# Locating the share of Al replaced by Ga at which AlF3 (ReO3 type) attains a required maximum zone-centre vibration frequency

To identify the share of Al replaced by Ga giving a maximum zone-centre vibration frequency of 686.79 cm⁻¹ (tolerance 3.00 cm⁻¹) for AlF3 (ReO3 type), we performed PBEsol calculations in VASP 6.6.1 at several settings. Runs are available at 0, 33.3, 66.7 and 100 % and at no other settings.

At 66.7 %, the calculated value is 719.97 cm⁻¹.
The value exceeds the target. To establish the direction of change, we ran a second calculation at 33.3 %, which yields 744.12 cm⁻¹.
This moves away from the target. Going in the opposite direction to 100 % yields 687.40 cm⁻¹.
As this falls within the tolerance, the search stops, having taken three runs in total.

A full record of the runs, in the order in which they were made, is given below.

| share replaced (%) | max. vibration at Γ (cm⁻¹) |
|---|---|
| 66.7 | 719.97 |
| 33.3 | 744.12 |
| 100 | 687.40 |